# Setting the lattice parameter c of NiRuSi4 (R-3m) through the choice of pressure

We want the pressure at which NiRuSi4 (R-3m) has a lattice parameter c of 19.12 Å, to within 0.01 Å. The runs use PBEsol in VASP. The available settings are 0, 2.5, 5 and 10 GPa. There are no runs at any other setting.

First run, at 0 GPa: 19.38 Å. Current value: too high. The physics says that pressure usually shortens the lattice parameters, so the next setting is 5 GPa, and it yields 19.24 Å. A linear estimate from the last two runs gives about 9.3 GPa. The closest available setting is 10 GPa, and it gives 19.12 Å. This lies within the tolerance of the target, and the search is done.